### Searching crystals of four elements for a target shear modulus

We seek, among 10 crystals of four elements, a crystal whose shear modulus equals 80.85 GPa to within 3.00 GPa. Each candidate is computed in turn with PET-OMAD-S in UPET.

As a starting point, the table below gives the volume per atom of each candidate from earlier calculations.

```
candidate   structure  volume per atom (Å³)
Zn2GaAgS4      Pmn2_1                 20.07
In3Ag3SnSb         Pm                 22.78
VWAsC             R3m                 12.54
AlGaIn6N8          Pm                 14.36
Al2Ga2Sb3P       P3m1                 26.43
Zr3HfSi3Ge         Pm                 17.40
Y6AlGaN8         C2/m                 12.89
Cd3TeSeS         P3m1                 28.87
Hf2NbC2N         P3m1                 11.57
GaAg2BS4          I-4                 18.26
```

Earlier results for crystals of four elements indicate that those with a larger volume per atom mostly have a lower shear modulus, which is used to guide the search. The first candidate, In3Ag3SnSb, gives a shear modulus of 11.73 GPa. Since the value is too low, AlGaIn6N8 is tried next, having a smaller volume per atom of 14.36 Å³. It yields 56.19 GPa. A smaller volume per atom is needed, and Hf2NbC2N (11.57 Å³) is calculated next, returning 166.06 GPa. Next comes Y6AlGaN8, whose volume per atom of 12.89 Å³ is closest to the linear estimate of 13.73 Å³. Its result is 80.38 GPa. The result matches the target of 80.85 GPa, so this crystal is the one sought.